Which of 8 crystals of space group P3m1 has an effective electron mass of 0.17 mₑ, within 0.03 mₑ? The effective electron mass is computed one candidate at a time with PBEsol in Quantum ESPRESSO.

Each candidate's band gap, from earlier calculations:

| candidate | band gap (eV) |
|---|---|
| Mg6TeS5 | 1.07 |
| YAl4GaN6 | 2.48 |
| Zn2HgS3 | 0.62 |
| AlGaTlP3 | 0.50 |
| AlB2As2P | 0.51 |
| TiSi2GeO8 | 4.49 |
| YScO3 | 3.65 |
| YAl3N4 | 2.30 |

Going by past results for crystals of space group P3m1, those with a larger band gap mostly show a larger effective electron mass, and the candidate is chosen accordingly. First up: YAl4GaN6, giving 0.32 mₑ. Too high. A smaller band gap should help, so YAl3N4 (2.30 eV) comes next and yields 0.31 mₑ. Since the value is too high, the next candidate is Zn2HgS3, whose band gap is smaller (0.62 eV). Result: 0.10 mₑ. A linear estimate from the last two points gives a band gap of about 1.18 eV. Mg6TeS5 (1.07 eV) is nearest and gives 0.24 mₑ. The search stops here with no candidate found. Both the data so far and the guiding rule point to a band gap between 0.62 eV and 1.07 eV. No untried crystal has one in that range. The closest after four runs was the value for Mg6TeS5, 0.24 mₑ.